For KBiO2 (R-3m), which pressure gives a volume per atom of 16.10 Å³, within 0.07 Å³? Each run is an r2SCAN calculation in VASP. Only the following settings are available: 0, 2.5, 5 and 7.5 GPa.

Start at 0 GPa. Result: 17.46 Å³. Because pressure lowers the volume per atom and the current value is too high, the next setting to try is 5 GPa. This yields 16.48 Å³. A straight line through the last two runs reaches the target at about 6.9 GPa. The nearest available setting is 7.5 GPa. It gives 16.09 Å³. The target was 16.10 Å³. This result is within the tolerance, so the search ends.

Below is every run from the text above, in the order of calculation.

```
pressure (GPa)  volume per atom (Å³)
0                              17.46
5                              16.48
7.5                            16.09
```